At which share of Ag replaced by Au does the lattice parameter c of AlAgO2 (P6_3/mmc) reach 12.238 Å, within 0.001 Å? We answer this with r2SCAN calculations in VASP. We can run the calculation only at 0, 25, 50, 75 and 100 %.

We begin at 50 % and obtain 12.246 Å. The value exceeds the target, and one point alone gives no direction. We therefore run at 0 % and find 12.253 Å.

The step takes us further from the target, so we reverse direction and calculate at 75 %. This gives 12.238 Å. With this value inside the tolerance, the search stops. It takes three runs in all.